Finding the biaxial strain in the (110) plane that gives ScSb (rock salt) a chosen mean nearest-neighbour distance

The question is what biaxial strain in the (110) plane brings the mean nearest-neighbour distance of ScSb (rock salt) to 2.951 Å, give or take 0.001 Å. It is settled by MACE-MPA-0 calculations in MACE. Runs are possible only at -1, -0.5, 0, +0.5 and +1 %.

A first run is made at 0 %. It gives 2.946 Å. So far the result is too low. It is known that stretching a crystal usually moves its atoms apart. The search therefore moves to +1 %, which gives 2.951 Å. That is within the tolerance, so the search ends here.